**Search over pressure for a target volume per atom of CuBiS2 (P3m1)**

This search looked for the pressure that brought the volume per atom of CuBiS2 (P3m1) to 21.9 Å³, within 0.1 Å³, using PET-MAD-S 1.6 calculations in UPET. The calculations could be set up only at the following settings: 0, 2, 4 and 6 GPa.

A first run was made at 0 GPa, giving 23.5 Å³. At this point the result was too high. It is known that pressure lowers the volume per atom, so the search moved to 2 GPa. This gave 22.6 Å³. The straight line through the two latest points met the target at about 3.6 GPa. At 4 GPa, the nearest available setting, the result was 21.9 Å³. The result matched the target of 21.9 Å³ within the tolerance, and no further runs were made.